The goal is the biaxial strain in the (001) plane at which LuYSi2O7 (C2) has an in-plane stress of 2.916 GPa, to within 0.300 GPa. Runs use PET-OMAD-S in UPET. Runs are restricted to -1.6, -0.8, +0.8 and +1.6 %, and no other settings can be requested.

We start at +0.8 % and obtain 1.431 GPa. So far the result is too low. It is known that more stretching needs more tensile stress, so +1.6 % is the next setting to try. It gives 2.861 GPa. This matches the target of 2.916 GPa within tolerance. The search stops after two runs.